### Which of the crystals that contain silicon had the wanted density

Which of 13 crystals that contain silicon had a density of 3.34 g/cm³, within 0.20 g/cm³? The density was calculated for one candidate at a time with PET-OMAD-S in UPET. Before the search, the mean atomic mass was on hand for all candidates:

```
candidate   structure  mean atomic mass (u)
Ti2NbVSi4        Pmmm                 43.99
TiMoSiGe        P-6m2                 61.13
SiC4             R-3m                 15.23
MgSiSe3           R-3                 57.86
Pt2SiGe        P2_1/c                122.72
Zr3WSi2          Fmm2                 85.61
Cu8SiGe3         I4mm                 62.86
Pd6Si2Ge          P-6                 85.26
ZrSiO4       I4_1/amd                 30.55
TiWSi2C4         P3m1                 41.99
NiIrSi4          R-3m                 60.54
SiGe3            P3m1                 61.49
Zr3Si      Cu3Au type                 75.44
```

For crystals that contain silicon, earlier results suggested that a higher mean atomic mass usually meant a higher density, so the search followed that lead.

Pd6Si2Ge was calculated first. Its density came to 10.00 g/cm³.

Too high, and the search moved to a lower mean atomic mass, choosing SiC4 (15.23 u), which gave 3.36 g/cm³.

The calculation for SiC4 gave 3.36 g/cm³, within the tolerance, so the search ended there after two runs.